A mean nearest-neighbour distance of 2.73 Å, within 0.01 Å, is looked for among 10 crystals that contain selenium. Candidates are calculated singly with rev-vdW-DF2 in Quantum ESPRESSO.

The candidates are listed with their known mean atomic mass.

```
candidate           mean atomic mass (u)
SnPbSe2 (Amm2)                     121.0
GeSe (zinc blende)                  75.8
Ti2TeSe2S (P3m1)                    68.9
Sb8Se9 (R-3m)                       99.1
Hf2Te2SeS (P3m1)                   120.5
ZrTiSe2S2 (P-3m1)                   60.2
Nb2SeS3 (P3m1)                      60.2
ZnGeSeS (P-6m2)                     62.3
In2TeSe (C2/m)                     109.1
W3Se5S (Cm)                        108.7
```

The candidates were chosen with the help of a trend seen in earlier results for crystals that contain selenium: where the mean atomic mass is higher, the mean nearest-neighbour distance is mostly larger as well.

For SnPbSe2, the first candidate, a mean nearest-neighbour distance of 2.79 Å is calculated.

With the result above the target, In2TeSe is calculated next, as its mean atomic mass of 109.1 u is lower. This yields 2.78 Å.

The value lies above the target, and a candidate with a lower mean atomic mass is taken: Sb8Se9 (99.1 u), which gives 2.87 Å.

Against the rule of thumb, Sb8Se9 led further from the target, which shows that more than the mean atomic mass matters. The search is continued nonetheless. Since the value is too high, a lower mean atomic mass is looked for. GeSe (75.8 u) is chosen and gives 2.73 Å.

Since the result lies within the tolerance of the target, the search among the crystals is ended here, after four runs.